For YN (rock salt), the strain normal to the plane depends on the biaxial strain in the (001) plane. The aim is a strain normal to the plane of -0.4 %, within 0.1 %. We calculate it with PET-OMat-S in UPET. Only the settings -1.6, -0.8, +0.8 and +1.6 % can be computed. Values between them are not available.

The first setting is +1.6 %. It gives -0.8 %. So far the result is too low. It is known that a crystal that is stretched in a plane usually gets thinner across it. The search therefore moves to +0.8 %. The value there is -0.4 %. The target of -0.4 % is thus met. The search required two runs.